### Searching among crystals of three elements for a given effective hole mass

Among 9 crystals of three elements, the search is for a crystal with an effective hole mass of 1.05 mₑ, within 0.05 mₑ, and the candidates are taken one by one and calculated with LDA using CP2K 2026.2. The crystal structures used in these calculations had previously been relaxed with r2SCAN.

For each of the candidates, the minimum direct gap is known from previous calculations, as summarised in the table that follows.

\begin{tabular}{lr}
\hline
candidate & minimum direct gap (eV) \\
\hline
Al4As3P (R3m) & 2.0 \\
InBO3 (R-3c) & 3.1 \\
ZrTiO4 (Pmmm) & 1.8 \\
Al2BN3 (P3m1) & 4.7 \\
Mg2Cd3Te5 (R3m) & 0.9 \\
Al5InP6 (P3m1) & 1.6 \\
Zn5Se2S3 (Cm) & 1.4 \\
AlHO2 (Pa-3) & 5.5 \\
ScAlN2 (Cm) & 0.5 \\
\hline
\end{tabular}

The choice of candidates is guided by earlier results for crystals of three elements, in which the effective hole mass is mostly larger where the minimum direct gap is larger.

The search begins with Al2BN3, whose effective hole mass comes out as 0.83 mₑ.

This falls short of the target, and the search therefore turns to a crystal with a larger minimum direct gap, namely AlHO2 (5.5 eV). Its result is 1.08 mₑ.

It follows that this is the crystal being looked for, found after two runs.